The share of In replaced by Ga at which the bulk modulus of InP (zinc blende) reaches 80.3 GPa within 0.6 GPa is sought. It is determined by MACE-MPA-0 calculations with MACE. Calculations can be carried out only at 0, 25, 50, 75 and 100 %.

At 0 %, a value of 68.8 GPa is obtained. With the end of the range already tried and found too low, the remaining settings all lay on one side. Of these, 50 % was chosen next. It gave 74.5 GPa. The direction was right, but the change was too small. At 75 %, further on, 77.9 GPa is obtained. Linear estimation from the last two runs gives about 93 %. The run is made at 100 %, the closest available, with the result 80.2 GPa. With 80.2 GPa at 100 %, the 80.3 GPa target is reached after four runs.